# A target formation energy among crystals of space group Cmmm

Goal: find, among 10 crystals of space group Cmmm, a crystal whose formation energy is −0.548 eV/atom within 0.100 eV/atom. Calculations use LDA in CP2K, one candidate at a time. The mean atomic mass of each candidate is already known and is listed below.

| candidate | mean atomic mass (u) |
|---|---|
| ZrMo3N4 | 54.39 |
| LaNiCu4 | 75.30 |
| Al8Ni6CuAg | 46.21 |
| TiGeO4 | 30.75 |
| Rb2Ca2BrCl5 | 50.82 |
| La3Pb7 | 186.71 |
| Al4Sb3P | 63.02 |
| ZnCdO2 | 52.45 |
| TiSiO4 | 23.32 |
| TiSnO4 | 38.43 |

Within crystals of space group Cmmm, earlier results mostly pair a higher mean atomic mass with a higher formation energy. The selection follows this. A first calculation on TiSnO4 returns −2.610 eV/atom. Since this falls short, a candidate with a higher mean atomic mass is chosen: LaNiCu4 (75.30 u), which returns −0.159 eV/atom. The linear estimate from the last two results is a mean atomic mass of about 69.45 u. Of the crystals left, Al4Sb3P, at 63.02 u, is nearest, and it gives 0.142 eV/atom. Against expectation, Al4Sb3P lands further from the target. Clearly mean atomic mass is not the only factor, and the search continues. With the value too high, Al8Ni6CuAg comes next for its lower mean atomic mass of 46.21 u, and it gives −0.554 eV/atom. After four runs, Al8Ni6CuAg hits the target of −0.548 eV/atom with −0.554 eV/atom.